We look for the biaxial strain in the (0001) plane at which TiO2 (P3_221) has a volume per atom of 21.463 Å³. A deviation of up to 0.010 Å³ is accepted. Each run is a Buckingham calculation with LAMMPS. Only the settings -0.8, 0, +0.8 and +1.6 % are available for runs.

At 0 %, the first calculation gives 21.403 Å³. The last result is too low. The relevant physics is that stretching a crystal usually gives it more volume. +1.6 % lies on the side this suggests. Its result is 21.528 Å³. The last two runs suggest, by a straight line, a setting of about +0.77 %. The closest we can use is +0.8 %. It gives 21.470 Å³. This matches 21.463 Å³ within the tolerance. No further runs are needed.